# Biaxial strain in the (001) plane as a means to set the band gap of InN (rock salt)

This section finds the biaxial strain in the (001) plane at which InN (rock salt) has a band gap of 0.29 eV, within 0.01 eV. The runs use LDA in VASP. The available runs are limited to -2.25, -1.5, -0.75 and 0 %.

The search starts at 0 %. This gives 0.23 eV.

Too low a result at the end of the range leaves only one direction open. The first run gave such a result. The next run therefore uses −1.5 %. It yields 0.29 eV.

That is within the tolerance, so no further run is needed.